**Ta4MnS8 (P6_3/mmc): adjusting biaxial strain in the (0001) plane to reach a target volume per atom**

Target: a volume per atom of 19.0 Å³ for Ta4MnS8 (P6_3/mmc), with a tolerance of 0.1 Å³. The setting to vary is the biaxial strain in the (0001) plane, and the calculations use PBE in VASP 6.6.1. We can only run the calculations at -1.2, 0, +1.2 and +2.4 %.

First setting: -1.2 %. Result: 18.2 Å³. Our value is too low, and stretching a crystal usually gives it more volume. The search therefore moves to +1.2 %, where we get 18.9 Å³. The value lies within the tolerance of the target, so no further runs are needed.